This search goes through 8 crystals that contain ruthenium, one at a time, until one shows a formation energy of -0.735 eV/atom within 0.030 eV/atom. Method: revPBE in GPAW.

Each candidate and its mean nearest-neighbour distance, computed earlier:

```json
[
  {"candidate": "CuRu (P4/mmm)", "mean nearest-neighbour distance (Å)": 2.568},
  {"candidate": "HfPdRuSi2 (I-4m2)", "mean nearest-neighbour distance (Å)": 2.489},
  {"candidate": "TiTaRu2 (Heusler)", "mean nearest-neighbour distance (Å)": 2.721},
  {"candidate": "HfNiRuSi2 (I-4m2)", "mean nearest-neighbour distance (Å)": 2.456},
  {"candidate": "HfPtRuSi2 (I-4m2)", "mean nearest-neighbour distance (Å)": 2.488},
  {"candidate": "AlRu (CsCl type)", "mean nearest-neighbour distance (Å)": 2.616},
  {"candidate": "NiRu (P4/mmm)", "mean nearest-neighbour distance (Å)": 2.607},
  {"candidate": "Al2Ru (I4/mmm)", "mean nearest-neighbour distance (Å)": 2.620}
]
```

The choice follows earlier results for crystals that contain ruthenium: those with a larger mean nearest-neighbour distance mostly have a higher formation energy as well.

First candidate: AlRu, with a formation energy of -0.620 eV/atom.

That is too high, so the next candidate should have a smaller mean nearest-neighbour distance: NiRu, with 2.607 Å, which gives 0.158 eV/atom.

The result for NiRu moved away from the target, against the rule of thumb, so the mean nearest-neighbour distance is not all that counts. The search goes on. Since the value is too high, HfPtRuSi2 is tried next for its smaller mean nearest-neighbour distance of 2.488 Å. It gives -0.743 eV/atom.

This is the crystal sought, and the search ends.